Matching a set value of formation energy in a screen of crystals of space group C2 that contain silicon

The question addressed was which of 10 crystals of space group C2 that contain silicon attains a formation energy of -0.8494 eV/atom, within 0.1000 eV/atom. The formation energy was calculated successively for single candidates, using SevenNet-0 with SevenNet 0.13.0. The mean atomic mass was available for every candidate in advance and is tabulated below.

\begin{tabular}{lr}
\hline
candidate & mean atomic mass (u) \\
\hline
Si3GeO8 & 24 \\
TiTaSi2Ge2 & 72 \\
TiSi2O6 & 22 \\
ZrSi2O6 & 27 \\
Si3Ge2SnN8 & 33 \\
Sc5Zr3Si8 & 45 \\
Si2GeO6 & 25 \\
HfSi2O6 & 37 \\
SiGe3O8 & 31 \\
Ca2SiGeSn2O10 & 36 \\
\hline
\end{tabular}

Among crystals of space group C2 that contain silicon, a higher mean atomic mass has mostly been found together with a higher formation energy in earlier results. The choice of the next candidate is guided by this.

1. For TiSi2O6, calculated first, the result was -2.9073 eV/atom.
2. The value falls short of the target. Accordingly, HfSi2O6, whose mean atomic mass is higher at 37 u, was calculated next and yielded -3.0109 eV/atom.
3. The result for HfSi2O6 moved away from the target, contrary to the rule of thumb. The mean atomic mass is therefore not the only factor, and the search was continued. Since the last result was too low, a candidate with a higher mean atomic mass was taken. For TiTaSi2Ge2 (72 u), -0.4367 eV/atom was obtained.
4. A result above the target was obtained, so Sc5Zr3Si8 was selected, having a lower mean atomic mass of 45 u. The calculation gave -0.8731 eV/atom.

This crystal meets the tolerance and is recorded as the result of the search, which required four runs.